The share of Sn replaced by Si is varied for Ge3Sn3N8 (P-6). The aim is a band gap of 3.3 eV, with a tolerance of 0.1 eV. GPAW computes each run with PBE. Before these calculations, the structures had been relaxed with PBEsol. We can run the calculation at 0, 33.3, 66.7 and 100 %, and at no other setting.

First run: at 33.3 %, the value is 1.4 eV. The value lies below the target. The direction is not yet known. So we try 100 %, which gives 3.3 eV. That lies within the tolerance. The search took two runs.